The following runs, performed with PBEsol in Quantum ESPRESSO, seek the pressure that brings the heat capacity at 300 K of KF (rock salt) to 23.21 J/(K·mol of atoms), with a tolerance of 0.10 J/(K·mol of atoms). Calculations are available only at the following settings: 0, 5, 10 and 15 GPa.

Starting at 0 GPa, the value obtained is 24.71 J/(K·mol of atoms).
At the extreme setting used first, the value was too high. This leaves only the settings on one side to be tried. The run at 5 GPa gives 23.50 J/(K·mol of atoms).
Although the last step brought the value closer to the target, it was insufficient, and a run at 15 GPa, further along, follows. It yields 22.34 J/(K·mol of atoms).
The target thus lies between the results at 5 GPa and 15 GPa, so the next run is made at 10 GPa, between the two. It gives 22.85 J/(K·mol of atoms).
The target of 23.21 J/(K·mol of atoms) is not reached within the tolerance at any available setting. It falls between the values obtained at 5 GPa and 10 GPa, which are neighbours in the list of settings. The setting 5 GPa gives the nearest value, 23.50 J/(K·mol of atoms), and linear interpolation suggests about 7.2 GPa for the target.